Which of 11 films that contain gallium has an ionisation energy of 5.888 eV, within 0.030 eV, is determined by calculating the ionisation energy for one candidate at a time with HSE06@PBE in GPAW. The crystal structures had been relaxed beforehand with PBEsol.

For each candidate, the band gap has been obtained in earlier calculations. The values are as follows.

| candidate | crystal structure | film | band gap (eV) |
|---|---|---|---|
| AlGaS3(010) | C2/m | 7.2 Å | 2.1 |
| Al2GaAsP2(11-20) | P3m1 | 7.8 Å | 1.9 |
| AlGaSbAs(11-20) | P3m1 | 4.2 Å | 2.2 |
| Al3Ga2As3P2(010) | Cm | 4.0 Å | 2.6 |
| Ga2InP3(100) | I-4m2 | 3.9 Å | 2.3 |
| LiGaO2(11-20) | R-3m | 4.4 Å | 3.6 |
| AlGaIn2As4(010) | Cm | 6.2 Å | 0.9 |
| Ga3AlN4(010) | Cm | 4.7 Å | 2.7 |
| Al2GaAs3(11-20) | P3m1 | 6.0 Å | 0.9 |
| AlGaInP3(11-20) | P3m1 | 7.9 Å | 2.0 |
| AlGaSe3(010) | Cm | 3.8 Å | 1.8 |

The choice is guided by earlier results for films that contain gallium, in which a larger band gap mostly came with a higher ionisation energy.

The ionisation energy of Al2GaAs3(11-20), taken first, comes out as 5.629 eV. A larger band gap is sought because the last value is too low. The candidate AlGaSe3(010) (1.8 eV) is taken and gives 5.754 eV. By linear estimate, the target corresponds to a band gap of about 2.8 eV. The next candidate is therefore Ga3AlN4(010), whose band gap is 2.7 eV. It gives 6.410 eV. From a straight line through the two most recent points, a band gap of about 2.0 eV is expected to meet the target. Among those left, AlGaInP3(11-20) (2.0 eV) is nearest, and its result is 5.892 eV. With 5.892 eV, AlGaInP3(11-20) meets the target of 5.888 eV after four runs.